This search aimed to find the pressure that brings the mean nearest-neighbour distance of Zr3HfO8 (Pmmm) to 2.183 Å, within 0.002 Å. All runs used PBE in VASP 6.6.1. Only the settings 0, 3, 6 and 9 GPa were available for the runs.

A first run was made at 0 GPa and gave 2.205 Å.
Because pressure usually brings the atoms closer together and the last result was too high, the next setting followed directly: 6 GPa. Its run gave 2.188 Å.
Following a straight line through the last two points, the target should be reached near 7.8 GPa. We used 9 GPa, the nearest available setting, and obtained 2.180 Å.
Neither 6 GPa nor 9 GPa gave a result within the tolerance, although 2.183 Å lay between their results and no setting exists between them. The nearer one was 9 GPa, at 2.180 Å. Interpolating linearly gave roughly 7.9 GPa for the target.